# Screening crystals of space group P6/mmm for a target density

Using r2SCAN in VASP 6.6.1, I calculate the density of 12 crystals of space group P6/mmm one at a time until one reaches 11.7 g/cm³ within 0.3 g/cm³.

For every candidate, the mean atomic mass is known in advance and given below.

| candidate | mean atomic mass (u) |
|---|---|
| Zr4Al3 | 64 |
| LaPt3B | 147 |
| NbMoB4 | 39 |
| ScCo6Ge6 | 64 |
| CoCu2Ag | 73 |
| BaGaAu4 | 166 |
| YC2 | 38 |
| Ti | 48 |
| Nb4Cu3 | 80 |
| Li3N | 9 |
| MgBi2 | 147 |
| BaPd5 | 112 |

I choose the next candidate using a trend seen earlier for crystals of space group P6/mmm: where the mean atomic mass is higher, the density is mostly higher as well. First I calculate Li3N and get 1.3 g/cm³. Below the target. A crystal with a higher mean atomic mass comes next, BaGaAu4 with 166 u, giving 11.7 g/cm³. With this crystal the search is complete after two runs.